Formation energy as a selection criterion within crystals of space group P312

The aim is to find, among 11 crystals of space group P312, a crystal whose formation energy is −0.5348 eV/atom to within 0.0300 eV/atom. The formation energy was computed with LDA in SIESTA, one candidate at a time.

Earlier calculations give the mean nearest-neighbour distance of every candidate. These values are collected in the table below.

| candidate | mean nearest-neighbour distance (Å) |
|---|---|
| V6PN2 | 2.003 |
| TaAl10Fe | 2.666 |
| V6AsN2 | 2.020 |
| V6BiN2 | 2.065 |
| TaCrAl10 | 2.688 |
| InAg5PO6 | 1.971 |
| TaMnAl10 | 2.667 |
| TaAl10Re | 2.706 |
| InAg5AsO6 | 2.048 |
| InAg5BiO6 | 2.119 |
| InAg5SbO6 | 2.121 |

Among crystals of space group P312, a larger mean nearest-neighbour distance mostly goes with a higher formation energy, according to earlier results. This guides which candidate to try next.

1. Starting with TaCrAl10, we obtain a formation energy of −0.1430 eV/atom.
2. Since the result is too high, we moved to a smaller mean nearest-neighbour distance and calculated InAg5SbO6 (2.121 Å), obtaining −0.9083 eV/atom.
3. This is below the target, so we turned to TaAl10Fe, whose mean nearest-neighbour distance of 2.666 Å is larger. Its result is −0.1639 eV/atom.

After three runs, the search was stopped without a match. Read together with the selection rule, the computed values point to a mean nearest-neighbour distance between 2.121 Å and 2.666 Å, but none of the remaining candidates lies in that range. Of all results, that of TaAl10Fe came closest, at −0.1639 eV/atom.